The question is this. At which pressure does the lattice parameter c of ScGaCu2O4 (P-3m1) reach 11.3178 Å, within 0.0040 Å? Calculations with PBEsol in the unnamed plane-wave code will answer it. Only the settings 0, 3, 6 and 12 GPa can be computed. Values between them are not available.

A first calculation at 3 GPa yields 11.3374 Å. The current value is too high. We recall that pressure usually shortens the lattice parameters. This points to 6 GPa as the next setting, and the calculation gives 11.3163 Å. That value falls within the tolerance, and the search stops here.